A band gap of 3.279 eV, within 0.200 eV, is looked for among 14 crystals of three elements. Candidates are calculated singly with HSEsol in VASP. All structures had been relaxed beforehand, with PBEsol.

The mean atomic mass is already known for each candidate and is listed below.

| candidate | mean atomic mass (u) |
|---|---|
| WSi3O8 (C2) | 33.0 |
| Hg2TeSe (P-4m2) | 151.9 |
| Zr3TiN4 (Pm-3m) | 47.2 |
| Al2SbP (P-4m2) | 51.7 |
| MnCdTe2 (P-3m1) | 105.6 |
| ZnGeO2 (Pmc2_1) | 42.5 |
| Ni3SO6 (R3) | 30.4 |
| SrHfO3 (cubic perovskite) | 62.8 |
| KMgBi (P4/nmm) | 90.8 |
| Ga3Sb2As (P3m1) | 87.9 |
| AlGa3Sb4 (Cm) | 90.4 |
| GaSbN2 (P3m1) | 54.9 |
| TaBO4 (I4_1/amd) | 42.6 |
| Si3GeC4 (Cm) | 25.6 |

Earlier results for crystals of three elements show that those with a higher mean atomic mass mostly have a smaller band gap. This was used to guide the choice of candidates.

First, Zr3TiN4 is tried, giving 0.000 eV. Since the value is too low, a lower mean atomic mass is looked for. Si3GeC4 (25.6 u) is chosen and gives 3.097 eV. This crystal matches the target of 3.279 eV within the tolerance and is taken as the result of the search.